I want to find which of 12 films that contain phosphorus has an electron affinity of 3.63 eV, within 0.04 eV. I calculate the electron affinity for one candidate at a time with r2SCAN in the unnamed code. The band gap for every candidate is known from previous runs. Here they are:

```
candidate           crystal structure    film  band gap (eV)
Al3In2P5(100)                    Imm2   8.0 Å           1.88
ScPO4(100)                        I-4   5.7 Å           5.41
Al2Ga2AsP3(010)                    Cm   3.9 Å           2.33
AlGa4As3P2(100)                 I-4m2   7.9 Å           1.40
ZnAlPS(11-20)                     R3m   5.7 Å           1.49
Ga2In3As3P2(11-20)                R3m   8.2 Å           1.47
AlGaIn2P4(010)                     Cm   6.0 Å           0.90
Cd2SiSnP4(100)                    I-4  14.4 Å           1.20
GaInAsP(010)                       Cm   6.2 Å           1.27
AlGa4P5(100)                     Imm2   7.8 Å           1.59
Al4GaP5(100)                     Imm2   5.8 Å           0.70
InHgPSe(11-20)                    R3m  12.6 Å           1.01
```

Among films that contain phosphorus, a larger band gap has mostly gone with a smaller electron affinity in earlier results, so I let that guide the choice. The first candidate is AlGaIn2P4(010), and its electron affinity comes out as 4.73 eV. Too high. I moved to Al2Ga2AsP3(010), whose band gap is larger (2.33 eV), and got 3.64 eV. This is within tolerance, so the search ends here after two runs.